The aim was to find, among 8 crystals that contain zinc, one whose effective hole mass is 0.091 mₑ to within 0.020 mₑ. I used HSE06 in the unnamed code and calculated one candidate at a time. Earlier calculations give the band gap of all candidates, as listed below.

| candidate | structure | band gap (eV) |
|---|---|---|
| ZnO | P6_3mc | 2.4 |
| ZnTe | zinc blende | 2.2 |
| ZnSnSbP | Cc | 0.9 |
| Zn2Sn2Sb3P | C2 | 0.6 |
| Zn2Sn2SbP3 | C2 | 1.1 |
| MgZnSe2 | R3m | 2.7 |
| Ba3ZnP2O | P4/mmm | 1.2 |
| ZnCd2O3 | Cmc2_1 | 1.4 |

For crystals that contain zinc, earlier results indicate that a larger band gap mostly goes with a larger effective hole mass, and I chose the candidates with this in mind.

A first run for MgZnSe2 gives 0.420 mₑ.

That is too high, so I turned next to a crystal with a smaller band gap: ZnCd2O3, whose band gap is 1.4 eV. It gives 0.517 mₑ.

Here the result for ZnCd2O3 went against the rule of thumb, away from the target. Since the band gap does not settle it, the search continues. Since the result is too high, the next candidate has a smaller band gap. I chose ZnSnSbP (0.9 eV), which gives 0.125 mₑ.

Since the result is too high, the next candidate has a smaller band gap. I chose Zn2Sn2Sb3P (0.6 eV), which gives 0.089 mₑ.

This is the crystal sought, with a value that matches 0.091 mₑ within the tolerance.